This search looks for the pressure that gives H11C19 (P2_1/c) a lattice parameter a of 11.28 Å ± 0.02 Å. The runs are made with rVV10 in VASP 6.6.1. Runs are possible only at 0, 0.5, 1 and 2 GPa.

The search starts at 2 GPa. The result is 11.08 Å. So far the value is too low. It is known that pressure usually shortens the lattice parameters. This points to 0.5 GPa as the next setting. The result is 11.40 Å. Joined by a straight line, the last two runs reach the target at about 1.06 GPa. So the next run is at 1 GPa, the nearest setting available. It gives 11.27 Å. This is within the tolerance of the target. The search ends with three runs in total.

The runs, in the order in which they were made, are as follows.

| pressure (GPa) | a (Å) |
|---|---|
| 2 | 11.08 |
| 0.5 | 11.40 |
| 1 | 11.27 |